### Finding the pressure that gives ZnSe (rock salt) a chosen lattice parameter a

We ask at which pressure the lattice parameter a of ZnSe (rock salt) reaches 5.197 Å within 0.007 Å, and answer this with PBEsol calculations in the unnamed plane-wave code. We compute this quantity only at 0, 2, 4 and 8 GPa.

Starting at 0 GPa, we obtain a value of 5.270 Å.
So far the value is too high. The known trend that pressure usually shortens the lattice parameters points toward 4 GPa, and the run there produces 5.193 Å.
This run satisfies the tolerance and completes the search.
The runs, interpolated, reach precisely 5.197 Å at approximately 3.79 GPa.